### Required biaxial strain in the (0001) plane for a target volume per atom in Al3B3SbP2N3 (P31m)

For Al3B3SbP2N3 (P31m), which biaxial strain in the (0001) plane gives a volume per atom of 12.34 Å³ within 0.03 Å³? Calculations with HSE06 in VASP 6.6.1 answer this. The calculations cover -0.75, 0, +0.75 and +1.5 %. No other settings are available.

Start at +1.5 %. Result: 12.57 Å³. It is known that stretching a crystal usually gives it more volume. The value is too high, so +0.75 % is the next setting. It gives 12.41 Å³. The change helped but fell short. A run further out, at -0.75 %, gives 12.09 Å³. The results at -0.75 % and +0.75 % bracket the target. We run at 0 %. Result: 12.25 Å³. The target 12.34 Å³ sits between the results for 0 % and +0.75 %. These settings are neighbours, and no setting lies between them. Neither result is within the tolerance. Best result: 12.41 Å³, from +0.75 %. Estimated crossing point on a straight line: about +0.42 %.